Of 11 sheets that contain selenium, one with an electron affinity of 4.1 eV, within 0.1 eV, is sought. Each candidate is calculated in turn with PBE in GPAW 26.7.0. Structural relaxation was done separately, with rev-vdW-DF2.

The band gap of each candidate is known from earlier calculations:

| candidate | form | band gap (eV) |
|---|---|---|
| PtSnP2Se6 | 2 layers | 0.8 |
| Ge2SeS | 4 layers | 1.1 |
| MnGeP2Se6 | 2 layers | 0.6 |
| Sb4Te3Se3 | 2 layers | 0.4 |
| WSe2 | turned 180°, Se over a hollow | 1.5 |
| GaSe | 2 layers | 1.5 |
| MoSe2 | 4 layers | 1.0 |
| B2SeC | 3 layers | 0.2 |
| SnSe | 2 layers | 0.8 |
| ZrSn2Se6 | single layer | 0.2 |
| ZrSe2 | 2 layers | 0.2 |

Among sheets that contain selenium, a larger band gap has mostly gone with a smaller electron affinity in earlier results. The choice of candidate follows this trend.

Starting with Sb4Te3Se3, the electron affinity comes out as 4.4 eV. Too high. Next candidate, larger in band gap: MnGeP2Se6 (0.6 eV), with 4.4 eV. Too high, so a crystal with a larger band gap is next: PtSnP2Se6, with band gap 0.8 eV. It gives 4.3 eV. The linear estimate for the band gap is about 1.2 eV, and of the remaining candidates Ge2SeS comes nearest, with 1.1 eV. It gives 3.6 eV. Too low. Next candidate, smaller in band gap: MoSe2 (1.0 eV), with 4.1 eV. This crystal is the one sought, and the search ends.